Calculations at the r2SCAN+rVV10 level in the unnamed plane-wave code are used here to find, one by one, which of 10 crystals of four elements has an elastic constant C44 of 15 GPa, within 3 GPa.

Earlier calculations already provide formation energy for all candidates, summarised in this table.

| candidate | formation energy (eV/atom) |
|---|---|
| Li2MnCoP2 (P-4m2) | −0.620 |
| Sr2ZrTiO6 (P4/mmm) | −3.552 |
| AlInCu2O4 (P-3m1) | −1.735 |
| GeSn2Se2S (P3m1) | −0.361 |
| Ca2ZrTiO6 (P4/mmm) | −3.426 |
| Ba2TiPbO6 (Fm-3m) | −2.742 |
| GaIn3Se3S (P3m1) | −0.666 |
| Mg2ZrTiO6 (P4/mmm) | −2.750 |
| ZrTiPb2O6 (P4mm) | −2.684 |
| WMoSe2S2 (P-6m2) | −0.861 |

Guiding the choice is a rule from earlier results for crystals of four elements: as formation energy rises, elastic constant C44 mostly falls. Starting with GaIn3Se3S, the calculation gives 10 GPa. The value lies below the target. A candidate with a lower formation energy is needed. WMoSe2S2, at −0.861 eV/atom, gives 16 GPa. Here the result is within the tolerance around the target 15 GPa, so this is the crystal sought.